We search for the biaxial strain in the (0001) plane that brings the band gap of In2SbI (P6_3mc) to 0.62 eV within 0.02 eV, using LDA in GPAW. Before these calculations, we relax the crystal structures with PBE+D3(BJ). Runs are available at -1, 0, +1 and +2 % and at no other setting.

We start at 0 % and obtain 0.41 eV.

Too low so far. Lacking a direction from a single run, we calculate at -1 % and obtain 0.28 eV.

From the last two runs, a linear estimate puts the target at about +1.6 %. The run at +2 %, the nearest available setting, returns 0.61 eV.

With this the search reaches 0.62 eV within the tolerance and stops.